Finding the biaxial strain in the (0001) plane at which Ga3InSe2S2 (P3m1) reaches a target minimum direct gap

Which biaxial strain in the (0001) plane gives Ga3InSe2S2 (P3m1) a minimum direct gap of 0.94 eV, within 0.03 eV? Runs with PBE+D3(BJ) in VASP 6.6.1 are carried out until this is settled. The setup permits calculations at 0, +1, +2 and +3 %, and no other values can be chosen.

We begin at +2 % and obtain 0.54 eV. This is too low. Since a single run does not show in which direction to proceed, a second run is made at +1 %. It gives 0.74 eV. According to a straight line through the last two points, the target lies at roughly 0.0 %. At 0 %, the nearest available setting, the value is 0.94 eV. With this value the target of 0.94 eV is met within the tolerance, and the search is finished.